I looked for the pressure at which AlGaIn4As6 (Cm) has a lattice parameter c of 8.49 Å, allowing 0.01 Å either way, using MACE-MPA-0 in MACE 0.3.16. Runs are possible only at the following settings: 0, 1, 2, 3 and 4 GPa.

At 0 GPa, the first calculation gave 8.53 Å. It is known that pressure usually shortens the lattice parameters. As the value was too high, the next run used 1 GPa, and the result was 8.49 Å. With this result the target is met within the tolerance, after two runs.